Using the unnamed code and PBE, a series of runs was performed on FeS2 (Pa-3) to locate the pressure at which its shortest interatomic distance equals 2.203 Å within 0.001 Å. Runs can be carried out at -2, -1, 0, 0.3, 0.7, 1.5, 3, 5, 7.5 and 10 GPa and at no other settings.

A first calculation at 0 GPa gives a value of 2.197 Å. So far the value is too low. It is known that pressure usually brings the atoms closer together. The search therefore continues with -1 GPa, and the result is 2.201 Å. Moving in the same direction, the search continues at -2 GPa, as the previous step fell short. The result is 2.204 Å. This value meets the target within the tolerance, and the search is therefore complete. By interpolation between the calculated points, the value 2.203 Å corresponds to approximately -1.667 GPa.